### Volume per atom of TaNbAsP (Imm2) as a function of biaxial strain in the (010) plane

For TaNbAsP (Imm2), the biaxial strain in the (010) plane is varied until the volume per atom reaches 15.72 Å³, within 0.03 Å³. Each value comes from PBEsol in GPAW 26.7.0. Runs are restricted to -3.6, -2.4, -1.2 and 0 %, and no other settings can be requested.

The first run, at 0 %, gives 16.32 Å³. The current result is too high, and stretching a crystal usually gives it more volume. The search therefore moves to −1.2 % and obtains 16.12 Å³.

A linear estimate from the last two points puts the target near −3.6 %. We run at −3.6 %, the closest setting, and get 15.72 Å³. With this result inside the tolerance, the search is complete.